## The band gap of W2Te3Se (P3m1) as a function of the pressure

We look for the pressure that brings the band gap of W2Te3Se (P3m1) to 0.640 eV, with a tolerance of 0.010 eV. The calculations use LDA as implemented in GPAW 26.7.0. The calculations are limited to a fixed set of settings, namely 0, 1.5, 3 and 4.5 GPa.

A first calculation at 3 GPa yields 0.437 eV. The value is below the target. One run alone cannot tell us the direction, so we try 1.5 GPa next and obtain 0.523 eV. From a linear estimate based on the last two runs, the target lies at about -0.5 GPa. Running at 0 GPa, the nearest available setting, yields 0.633 eV. Since this lies within the tolerance, no further runs are needed.